**Finding the share of Te replaced by Se that gives HgTe (zinc blende) the wanted bulk modulus**

At what share of Te replaced by Se does the bulk modulus of HgTe (zinc blende) come to 49.08 GPa, within 0.50 GPa? This is settled by calculations with the unnamed code using r2SCAN+D3(BJ)-ATM. Calculations are available only at 0, 50, 75 and 100 %, so the answer has to be drawn from these settings.

At 100 %, the initial calculation yields 52.30 GPa. A value that is too high at the very end of the range leaves only the settings on one side to be tried, and the search accordingly moved to 75 %, where the result was 49.33 GPa. Since this meets the target of 49.08 GPa within the tolerance, the search ended here, having required two runs in all.